This search concerns Mg3SiO (Pm-3m): which pressure gives a density of 2.61 g/cm³, within 0.01 g/cm³? Each run is a PBEsol calculation in the unnamed code. We can only run the calculations at -1, 0, 0.3, 0.7, 3, 7.5 and 10 GPa.

Run one is at 0 GPa. It gives 2.64 g/cm³. The current value is too high. From physics, pressure raises the density. That points us to -1 GPa, and the run gives 2.61 g/cm³. This is within the tolerance, so the search ends here.